**Tuning the minimum direct gap of As4Se3S3 (single layer) by biaxial strain in its plane**

The target is a minimum direct gap of 1.090 eV for As4Se3S3 (single layer), to within 0.004 eV. The setting varied is biaxial strain in its plane, and each run uses PBE+D3 in SIESTA. Relaxed structures served as input, obtained beforehand with PBE. Calculations are available only at the following settings: -1, 0, +1 and +2 %.

At 0 %, the starting point, the result is 1.080 eV.
This is too low. A single run does not show which way to go, so a second run is made at +1 %. It gives 1.038 eV.
Since the result moved the wrong way, -1 %, on the opposite side, is tried next and gives 1.102 eV.
No setting meets the target. Neighbouring settings -1 % and 0 % give results on either side of 1.090 eV, both outside the tolerance. Of the two, 0 % comes closest with 1.080 eV, and a linear interpolation places the target at about -0.5 %.